Search for the thickness of a film with (11-20) faces that brings the mean nearest-neighbour distance of MgZnO2 (P3m1) to 1.948 Å, within 0.001 Å, using MACE-MPA-0 calculations in MACE. Possible settings for the runs: 4.9, 6.6, 8.2 and 9.9 Å only.

First run at 9.9 Å: 1.951 Å. An end setting was used first and its value is too high. Only one side is left to search, and 6.6 Å comes next, with 1.934 Å. Since 6.6 Å and 9.9 Å bracket the target, tried 8.2 Å, which lies between them. It gives 1.948 Å. This is close enough to 1.948 Å, so the search ends here, after three runs.